## Zinc-doped crystals: selection by substitution energy

Among 9 zinc-doped crystals, one is sought whose substitution energy equals 0.64 eV within 0.09 eV. Each candidate is calculated in turn with PET-OMat-S in UPET. For each candidate, the change in volume per atom has already been calculated. These values are given in the table that follows.

| candidate | crystal structure | defect | change in volume (%) |
|---|---|---|---|
| In2Si2O7 | C2/m | Zn-doped, cell of 33 atoms | -0.7 |
| AlGa4As5 | R3m | Zn-doped, cell of 30 atoms | -0.3 |
| Ti2CoAuGe2 | Pmn2_1 | Zn-doped, cell of 24 atoms | -1.1 |
| AlGaAg2Se4 | I-4 | Zn-doped, cell of 32 atoms | 0.0 |
| Zr3Ag | P4/mmm | Zn-doped, −1% biaxial strain in the (001) plane, cell of 32 atoms | -0.5 |
| Al4Co2NiIr | P4/mmm | Zn-doped, cell of 32 atoms | 1.3 |
| Mg3BN3 | P6_3/mmc | Zn-doped, cell of 56 atoms | 1.6 |
| Li5Al4 | P-3m1 | Zn-doped, cell of 36 atoms | -0.7 |
| Ga4BiSb3 | P-4m2 | Zn-doped, cell of 32 atoms | -0.5 |

For zinc-doped crystals, earlier results show a general trend: where the change in volume per atom is larger, the substitution energy is mostly higher. This trend guides the choice. For the first candidate, Zn-doped Li5Al4, the calculated substitution energy is -0.18 eV. The result lies below the target, so the search turns to Zn-doped AlGaAg2Se4, whose change in volume per atom of 0.0 % is larger. Its calculated value is 0.94 eV. From the last two results, a linear estimate puts the target at a change in volume per atom of about -0.2 %. The best match among the remaining candidates is Zn-doped AlGa4As5, with -0.3 %. It gives 0.49 eV. The search ended without a match. Judging from the results so far and the rule that guided the search, the sought crystal should have a change in volume per atom between -0.3 % and 0.0 %, but none of the untried candidates falls in that range. The closest result, 0.49 eV, belonged to Zn-doped AlGa4As5.